## Choice of the biaxial strain in the (010) plane for a given density of Zn3SeS2 (Imm2)

At which biaxial strain in the (010) plane does the density of Zn3SeS2 (Imm2) reach 4.513 g/cm³, within 0.008 g/cm³? We answer this with MACE-MPA-0 calculations in MACE 0.3.16. The available settings are -3, -2, -1 and 0 %. No other settings can be run.

At 0 %, the first run gives 4.401 g/cm³. The last result is too low, and stretching a crystal usually lowers its density. The next setting is -1 %. It yields 4.457 g/cm³. From a straight line through the last two points, the target lies at about -2.0 %. The run at -2 % gives 4.512 g/cm³. This is within the tolerance, so the search ends.